We want to know at which biaxial strain in the (001) plane the density of Ge2BiSb3Te8 (Pm) comes to 6.60 g/cm³, allowing a deviation of 0.01 g/cm³. Calculations with rev-vdW-DF2 in Quantum ESPRESSO give the answer. Calculations are available at -2.4, -1.6, -0.8 and 0 % and at no other settings.

The search begins with a run at -2.4 %, which gives 6.69 g/cm³.

We know that stretching a crystal usually lowers its density. With the current value too high, this points to -1.6 % as the next setting, which gives 6.65 g/cm³.

A straight line through the last two runs reaches the target at about -0.60 %. The nearest available setting is -0.8 %, which gives 6.60 g/cm³.

This meets the tolerance, and the search finishes.